The aim is a band gap of 0.385 eV for Mo2Te3Se (P3m1), within 0.006 eV, and the biaxial strain in the (0001) plane needed for it is determined by calculation (PBE+D3(BJ), GPAW). The choice of setting is confined to -1.5, -0.75, 0, +0.75 and +1.5 %, as runs cannot be performed anywhere else.

A first run was made at 0 %, giving 0.440 eV. As the value is too high and the direction could not yet be judged, a second run was carried out at -0.75 %. A value of 0.469 eV was obtained. A straight line through the last two runs reaches the target at about +1.42 %. The nearest available setting, +1.5 %, was run next and gave 0.384 eV. The result lies within the tolerance of the target, and no further runs are made. In total, three runs were required.